**The Debye temperature of crystals of space group Pmm2: a search for a target value**

The task is to find, among 9 crystals of space group Pmm2, a crystal with a Debye temperature of 284.5 K, give or take 5.0 K. Calculations with Stillinger-Weber, carried out in LAMMPS, are made for one candidate after another. The table below lists, for each candidate, the volume per atom obtained in earlier calculations.

| candidate | volume per atom (Å³) |
|---|---|
| Zn3HgSe2S2 | 22.62 |
| Zn3CdTeSe2S | 24.73 |
| CdHgSeS | 26.41 |
| ZnCd3Te2SeS | 28.55 |
| Cd8Te6SeS | 31.88 |
| Hg4Te2SeS | 29.93 |
| Hg4TeSeS2 | 27.80 |
| Zn4Te3S | 26.13 |
| Zn4Te2SeS | 24.94 |

In earlier results for crystals of space group Pmm2, a larger volume per atom has mostly been accompanied by a lower Debye temperature. We use this trend to decide which of the candidates to examine.

1. We start with Zn3CdTeSe2S, for which the calculation gives 291.6 K.
2. Being above the target, the result points toward a larger volume per atom, so we calculate Zn4Te2SeS (24.94 Å³) and find 285.0 K.

This crystal is therefore the one the search was looking for.